**Matching a required maximum zone-centre phonon frequency without LO shift within crystals that contain phosphorus**

Among 15 crystals that contain phosphorus, which one has a maximum zone-centre phonon frequency without LO shift of 340.0 cm⁻¹ to within 4.0 cm⁻¹? I find out by calculating candidates one by one with PET-OMAD-S, in UPET 0.3.1. Earlier calculations give the following values of bulk modulus for the candidates.

| candidate | bulk modulus (GPa) |
|---|---|
| AlGa2In3P6 (C222) | 71.58 |
| YSc3P4 (R-3m) | 91.06 |
| TaVWP3 (Cm) | 204.79 |
| Al2Ga2PN3 (Pm) | 143.18 |
| LiMgP (half-Heusler) | 52.29 |
| Al6SbAsP4 (C222) | 73.39 |
| Ga5SbAs2P2 (I-4m2) | 65.47 |
| LiLaGeP2 (Pmmm) | 61.88 |
| Mo2AsP (P-6m2) | 200.60 |
| Al2InAsP2 (Cm) | 71.67 |
| MoP (Pnma) | 201.98 |
| NbP2 (C2/m) | 145.79 |
| Ta5P6 (P6_3/mcm) | 105.86 |
| MoP (NiAs type) | 214.20 |
| Mg2HgAsP (P3m1) | 60.06 |

The choice is guided by a trend seen earlier for crystals that contain phosphorus. Where the bulk modulus is higher, the maximum zone-centre phonon frequency without LO shift is mostly higher as well.

For NbP2, the first candidate, the result is 396.3 cm⁻¹. Since the result lies above the target, I choose a candidate with a lower bulk modulus. It is Ta5P6 (105.86 GPa), and the result is 423.0 cm⁻¹. With Ta5P6 the value moved the wrong way, which shows that bulk modulus is not the only factor. I carry on. To bring the value down I take LiMgP, whose bulk modulus of 52.29 GPa is lower. It yields 342.5 cm⁻¹. This is the crystal I was looking for.